**Candidates from crystals that contain germanium for a given minimum direct gap**

Using SIESTA with optB88-vdW, candidates among 9 crystals that contain germanium are calculated one by one until one has a minimum direct gap of 2.9 eV, within 0.1 eV.

The table below gives the mean nearest-neighbour distance of the candidates as found in earlier calculations.

\begin{tabular}{lrr}
\hline
candidate & structure & mean nearest-neighbour distance (Å) \\
\hline
GeTe & wurtzite & 2.831 \\
Ge2SeS & R-3m & 2.798 \\
Ge2SeS & Pmn2\_1 & 2.561 \\
GeICl & Pnma & 2.625 \\
MgGeO3 & C2/c & 1.832 \\
Hf3GeO8 & Cm & 1.958 \\
Hf3Ge3N8 & Imm2 & 2.006 \\
MgGeO3 & C2/m & 1.901 \\
CdGeP2 & I-42d & 2.442 \\
\hline
\end{tabular}

Among crystals that contain germanium, a larger mean nearest-neighbour distance mostly goes with a smaller minimum direct gap, according to earlier results. The choice follows this.

1. The first calculation, for GeTe, gives 1.3 eV.
2. The result lies below the target. The next candidate therefore has a smaller mean nearest-neighbour distance: Hf3Ge3N8, at 2.006 Å, which gives 0.7 eV.
3. Contrary to the guide, Hf3Ge3N8 gives a result further from the target. The search goes on with the mean nearest-neighbour distance as a rough pointer only. To bring the value up, MgGeO3 (C2/c) is chosen (mean nearest-neighbour distance 1.832 Å, smaller). Result: 2.9 eV.

This crystal fits the target, and the search ends after three runs.